Finding a crystal with a given minimum direct gap among crystals that contain germanium

The goal is a minimum direct gap of 3.62 eV, within 0.10 eV. The candidates are 15 crystals that contain germanium. We compute them one by one using GLLB-SC in GPAW. The atoms were not relaxed in these runs. That step had been done before, with PBEsol. For each candidate, the mean atomic mass is already known. Here it is:

| candidate | mean atomic mass (u) |
|---|---|
| SiGe5 (Imm2) | 65.21 |
| Ge3SnSe8 (P-4) | 80.70 |
| Si2Ge (P3m1) | 42.93 |
| SiGe5Sn3C9 (P31m) | 47.53 |
| MgTi2GeO6 (R3) | 28.87 |
| GeB12C2 (Cm) | 15.09 |
| TiSi2GeN4O2 (P1) | 26.47 |
| Ge4Te3S (Pm) | 88.17 |
| Ti2Pt2SiGe (R3m) | 97.77 |
| ZrGePb2N4 (Cm) | 79.29 |
| GeSn2Te2S (P3m1) | 99.55 |
| Ge2SnN4 (R3m) | 45.71 |
| GeSnO4 (I4_1/a) | 42.56 |
| GeSn2N4 (P2_1/m) | 52.30 |
| Si3Ge (C2/m) | 39.22 |

Earlier results for crystals that contain germanium show a trend. Those with a higher mean atomic mass mostly have a smaller minimum direct gap. We use this to guide the choice.

The first candidate is GeSnO4. Its minimum direct gap comes out at 3.26 eV.

Too low. We move to Si3Ge, whose mean atomic mass is lower at 39.22 u. That gives 1.30 eV.

With Si3Ge, we got further from the target. The rule of thumb did not hold here. The mean atomic mass clearly is not the whole story. We fell short. So we pick GeB12C2, which has a lower mean atomic mass of 15.09 u. The result is 3.62 eV.

This is close enough to 3.62 eV. So this crystal is the one we wanted.